**Dependence of the mean nearest-neighbour distance of ZnCu2GeS4 (I-42m) on strain along [001] under uniaxial stress**

For ZnCu2GeS4 (I-42m), the strain along [001] under uniaxial stress is sought that gives a mean nearest-neighbour distance of 2.2807 Å to within 0.0004 Å. Each setting is evaluated with PBEsol in GPAW. Runs can be carried out at 0, +1, +2 and +3 %, and at no other settings.

For the first run, at +1 %, the value obtained is 2.2753 Å.

Given that stretching a crystal usually moves its atoms apart, and that the present value is too low, the setting +2 % follows. Its result is 2.2780 Å.

From a straight line through the latest two points, the target is expected at about +3.0 %. The next run therefore uses +3 %, the closest available setting, and yields 2.2809 Å.

At +3 %, the result of 2.2809 Å lies within the tolerance, so the search is complete after three runs.